The task is to identify which of 11 crystals that contain tin has a maximum zone-centre phonon frequency without LO shift of 352.8 cm⁻¹, within 9.0 cm⁻¹. The maximum zone-centre phonon frequency without LO shift is calculated for one candidate at a time with HSE06 in the unnamed plane-wave code.

The table below lists the mean nearest-neighbour distance of each candidate, as known from earlier calculations.

```
candidate  structure  mean nearest-neighbour distance (Å)
Cu2ZnSnS4        I-4                                 2.35
CuAu2Sn3        R-3c                                 2.71
MgSnAsP          R3m                                 2.51
NiAuPdSn        P3m1                                 2.52
SnO2          rutile                                 2.06
MgSn2Bi2        R-3m                                 3.05
NiPd2Sn       P4/mmm                                 2.76
AuPdSn4       P4/mmm                                 2.84
Ag3Sn           Pmmn                                 2.96
MgSn2P2         R-3m                                 2.68
CoCuAgSn        Pmmm                                 2.63
```

Within crystals that contain tin, earlier results show a lower maximum zone-centre phonon frequency without LO shift for most of those with a larger mean nearest-neighbour distance. This serves as a guide in choosing among the candidates.

1. A first calculation, for NiAuPdSn, gives 255.4 cm⁻¹.
2. To raise the result, the next crystal has a smaller mean nearest-neighbour distance: Cu2ZnSnS4, at 2.35 Å. Its calculation gives 353.9 cm⁻¹.

This crystal meets the target of 352.8 cm⁻¹ within the tolerance and is the one sought.